This part concerns AlGaIn2O4 (P-31m). Using PET-OMAD-S calculations in UPET, I search for the biaxial strain in the (0001) plane at which its density is 6.72 g/cm³, give or take 0.01 g/cm³. Runs are possible only at -1.5, -1, -0.5 and 0 %, so the answer has to come from these settings.

At 0 % I get 6.61 g/cm³.
The value so far was too low. Since stretching a crystal usually lowers its density, I moved to -0.5 %, on the side this points to, and obtained 6.66 g/cm³.
Drawing a straight line through the last two results, I estimate the target at roughly -1.10 %. I ran the closest available setting, -1 %, and got 6.72 g/cm³.
That is close enough to the target of 6.72 g/cm³, and the search ends here.